This section seeks the pressure that brings the band gap of H9C11O (P-1) to 2.395 eV, within 0.005 eV. The calculations are done with SCC-DFTB+LJ in DFTB+ 25.1. All calculations start from structures relaxed earlier with rVV10. Only the settings 0, 1, 2, 3 and 4 GPa were available for the runs.

With 0 GPa as the first setting, the result is 2.500 eV. A value that is too high at an end of the range leaves just one direction to go. So the search moves to 2 GPa. This run gives 2.455 eV. Linear estimation from the last two runs gives about 4.7 GPa. Of the available settings, 4 GPa lies nearest, and it yields 2.397 eV. Since this result is close enough to the target of 2.395 eV, the search ends.